# Dependence of the mean nearest-neighbour distance of InSe (single layer) on share of In replaced by Ga

For InSe (single layer), the share of In replaced by Ga was sought at which the mean nearest-neighbour distance equalled 2.633 Å to within 0.010 Å. The mean nearest-neighbour distance was calculated with SevenNet-l3i5 using SevenNet. The calculations were restricted to 0, 16.7, 50, 83.3 and 100 %, and no other settings were available.

The search began at 50 %, where the result was 2.539 Å. The result fell short of the target. With only one run, the direction of change was not yet known, so a further run was made at 0 %, which gave 2.689 Å. From a linear estimate based on the last two runs, the target was expected at about 19 %. The next run, at 16.7 %, gave 2.627 Å. This value satisfied the tolerance set for the target, and the search finished after three runs in total.